At which pressure does the density of states near the Fermi level of Co2Ge (P6_3/mmc) reach 1.05 states/eV per atom, within 0.01 states/eV per atom? Calculations with LDA in FLEUR MaX-R8.1 answer this. Before these calculations, the structures had been relaxed with another method, r2SCAN. Calculations are available only at the following settings: 0, 5, 10 and 20 GPa.

Our starting point is 0 GPa, which gives 1.09 states/eV per atom.

Since the first run already sat at one end of the range of settings and its value was too high, the remaining candidates all lie on one side of it. Of these, 5 GPa comes next, and it gives 1.05 states/eV per atom.

That is close enough to 1.05 states/eV per atom, and the search stops after two runs.